We seek the biaxial strain in the (010) plane at which NbWMo2S8 (Pmm2) attains a density of 6.019 g/cm³ to within 0.010 g/cm³, determining it through PBE+D3(BJ) calculations in VASP. Because runs can be performed only at -3, -2, -1 and 0 %, the discussion that follows is confined to these settings.

The search begins at -2 %, where the result is 5.917 g/cm³. The result so far was too low, and since stretching a crystal usually lowers its density, the next run used -3 %, which gave 6.020 g/cm³. This lies within the tolerance, and the search ended there. Interpolated between the runs, the setting for a value of precisely 6.019 g/cm³ is about -2.99 %.